## Finding a target density among crystals that contain nitrogen

Using PBE in the unnamed code, I compute the density of one candidate after another among 9 crystals that contain nitrogen until one is at 6.279 g/cm³ to within 0.400 g/cm³. Known beforehand for all candidates: the mean atomic mass, as follows.

| candidate | structure | mean atomic mass (u) |
|---|---|---|
| SiBN2 | P-3m1 | 17 |
| MoN | rock salt | 55 |
| Ta3AlN4 | P4/mmm | 78 |
| TiTa3N4 | Pm-3m | 81 |
| Sc2NF3 | P2_1 | 27 |
| Zr2NbN3 | P4/mmm | 53 |
| Zr3ZnN2 | P-62m | 61 |
| GaAl3N4 | P4/mmm | 26 |
| TiAl3N4 | I4/mmm | 23 |

Previous results for crystals that contain nitrogen link a higher mean atomic mass with a higher density in most cases, and I choose the next candidate with that in mind.

1. The first candidate is Zr2NbN3, and its density comes out as 5.193 g/cm³.
2. That is too low, so next is a crystal with a higher mean atomic mass: Zr3ZnN2, at 61 u. It gives 6.381 g/cm³.

That matches 6.279 g/cm³ within tolerance, so I have my crystal.